The question here is at which isotropic strain the minimum direct gap of AlSb (zinc blende) reaches 1.96 eV, within 0.06 eV. We answer it with PBEsol calculations in the unnamed plane-wave code. The available settings are -4.51, -2.18, -1.25, -0.68, 0 and +0.54 %, and no others can be run.

We start at 0 % and get 1.47 eV.

That is too low, and from one run we cannot tell which way to go, so the second run is at +0.54 %. It gives 1.35 eV.

Drawing a straight line through the last two results puts the target near −2.21 %. We run the closest setting, −2.18 %, and get 1.99 eV.

This is close enough to the target of 1.96 eV, which ends the search after three runs.